The target is a band gap of 4.41 eV, within 0.20 eV, among 10 crystals that contain caesium. We evaluate the candidates singly with WC in Elk. The structures come from a prior relaxation with r2SCAN. For every candidate, we know the mean atomic mass in advance, as the table shows.

| candidate | mean atomic mass (u) |
|---|---|
| CsKSn2P2 (P3m1) | 79 |
| CsK (CsCl type) | 86 |
| CsSnP (P6_3mc) | 94 |
| Cs3Bi (Fm-3m) | 152 |
| CsMgF3 (cubic perovskite) | 43 |
| Cs3Sb (Fm-3m) | 130 |
| Cs2LiLaI6 (Fm-3m) | 117 |
| Cs2LiYCl6 (Fm-3m) | 57 |
| Cs2LiLaCl6 (Fm-3m) | 62 |
| Cs3As (Fm-3m) | 118 |

Earlier results for crystals that contain caesium show that those with a higher mean atomic mass mostly have a smaller band gap. This guides the choice of candidates. We begin with Cs2LiYCl6, which gives 4.83 eV. The result exceeds the target. We therefore pick Cs2LiLaCl6, whose mean atomic mass is higher at 62 u, and obtain 4.53 eV. It is the crystal the search is after, so no further candidate is checked.